# A search among films with (11-20) faces for a given surface energy

We search 15 films with (11-20) faces for a surface energy of 1.3 J/m². The tolerance is 0.1 J/m². Candidates are calculated one after the other with PET-OMAD-S in UPET.

Known values of mean nearest-neighbour distance from earlier calculations:

| candidate | crystal structure | film | mean nearest-neighbour distance (Å) |
|---|---|---|---|
| CuAg(11-20) | R-3m | 6.9 Å | 2.565 |
| KLuS2(11-20) | R-3m | 6.0 Å | 2.711 |
| Al2Ga2Sb3As(11-20) | R3m | 10.8 Å | 2.567 |
| LaHg2(11-20) | P6/mmm | 7.5 Å | 3.069 |
| Ga2In2AsP3(11-20) | R3m | 10.2 Å | 2.412 |
| PtTeSe(11-20) | P3m1 | 3.9 Å | 2.490 |
| AlGa2As2P(11-20) | P3m1 | 4.0 Å | 2.355 |
| NaSbO3(11-20) | R-3 | 5.3 Å | 1.995 |
| GaP(11-20) | R-3m | 5.8 Å | 2.261 |
| ZnCdTe2(11-20) | P3m1 | 6.6 Å | 2.636 |
| BeGeAs2(11-20) | R3m | 3.8 Å | 2.255 |
| Hf2Ti2C3N(11-20) | R-3m | 7.9 Å | 2.106 |
| TiMoC(11-20) | P3m1 | 4.5 Å | 2.031 |
| Ti2NCl(11-20) | P-6m2 | 4.5 Å | 2.116 |
| KNaGe7(11-20) | P3m1 | 6.3 Å | 2.651 |

This trend holds for films with (11-20) faces in earlier results: a larger mean nearest-neighbour distance mostly means a lower surface energy. It guides the next choice. For PtTeSe(11-20), the first candidate, the surface energy is 0.7 J/m². Since the value is too low, we try GaP(11-20). Its mean nearest-neighbour distance of 2.261 Å is smaller. The result is 0.9 J/m². Below the target, the search moves to a smaller mean nearest-neighbour distance and takes Ti2NCl(11-20) (2.116 Å). This gives 1.3 J/m². It meets the target within the tolerance. The search ends after three runs.